This search goes through 9 crystals of three elements, one at a time, until one shows a volume per atom of 13.129 Å³ within 0.300 Å³. Method: PET-OMat-S in UPET 0.3.1. Known mean atomic mass of each candidate:

\begin{tabular}{lr}
\hline
candidate & mean atomic mass (u) \\
\hline
CoCuTe4 (P2\_1/c) & 105.5 \\
Ta2PtW (P4/mmm) & 185.2 \\
Zn2As2O7 (C2/m) & 35.7 \\
LaSc2N3 (P-3m1) & 45.1 \\
Cu2AuSn (Heusler) & 110.7 \\
LaCu2Pt3 (Cmmm) & 141.9 \\
CoNiSi (Pnma) & 48.6 \\
HfMoN2 (Imm2) & 75.6 \\
NbAl3Ni2 (P4/mmm) & 48.5 \\
\hline
\end{tabular}

Guide for the choice: in earlier results for crystals of three elements, mean atomic mass and volume per atom mostly rise together, a higher mean atomic mass with a larger volume per atom. First candidate: CoNiSi, with a volume per atom of 10.798 Å³. To raise the result, the next crystal has a higher mean atomic mass: HfMoN2, at 75.6 u. Its calculation gives 11.079 Å³. That is below the target, so the next candidate should have a higher mean atomic mass: CoCuTe4, whose mean atomic mass is 105.5 u. It gives 22.692 Å³. Ending the search here. From the results so far and the guiding rule, the wanted crystal should have its mean atomic mass between 75.6 u and 105.5 u. No candidate left untried falls between these values. Closest so far: HfMoN2 at 11.079 Å³.